## Finding a crystal with a set band gap among crystals that contain magnesium

Of 11 crystals that contain magnesium, we looked for one with a band gap of 2.74 eV to within 0.10 eV, calculating the band gap with PW91 in SIESTA 5.4.2 for one candidate at a time. Structural relaxation had been done separately, with PBEsol.

The table gives the mean atomic mass of each candidate, known in advance.

```
candidate,structure,mean atomic mass (u)
Mg2Pd,P6_222,51.7
MgCdCuO3,P3m1,41.4
Mg3CdSiSnO8,R3m,32.9
MgGeO3,C2/c,29.0
MgNi2O3,P-3m1,31.6
Mg2ZrTiO6,Pmm2,28.4
MgSe,wurtzite,51.6
Mg2Pt,P6_222,81.2
MgHfH3,Cmcm,41.2
Mg2ZrGeO6,Pmm2,30.8
Mg3HgTe3S,P3m1,86.0
```

We relied on a trend seen earlier for crystals that contain magnesium, where those with a higher mean atomic mass mostly had a smaller band gap.

1. The band gap of MgGeO3, the first candidate, was 2.62 eV.
2. The value fell short of the target, so we moved to a lower mean atomic mass and took Mg2ZrTiO6 (28.4 u), which gave 2.73 eV.

This was the crystal the search had been looking for, found after two runs.